For Ba3ZrTi2O9 (Pmm2), the aim is a density of 6.096 g/cm³, within 0.010 g/cm³. The question is what pressure gets there, and PET-OMat-S+D3(BJ) calculations in UPET 0.3.1 answer it. The calculations can only be run at a fixed set of settings: 0, 1.5, 3 and 6 GPa.

The search opens at 0 GPa, with a result of 5.971 g/cm³.
The result so far is too low, and physics points the way: pressure raises the density. Moving accordingly to 1.5 GPa gives 6.038 g/cm³.
The last two points, joined by a straight line, suggest about 2.8 GPa. Taking the nearest setting, 3 GPa, the result is 6.101 g/cm³.
Close enough: the search is complete.

Laid out in order, the runs described above look like this.

```json
[
  {"pressure (GPa)": 0, "density (g/cm³)": 5.971},
  {"pressure (GPa)": 1.5, "density (g/cm³)": 6.038},
  {"pressure (GPa)": 3, "density (g/cm³)": 6.101}
]
```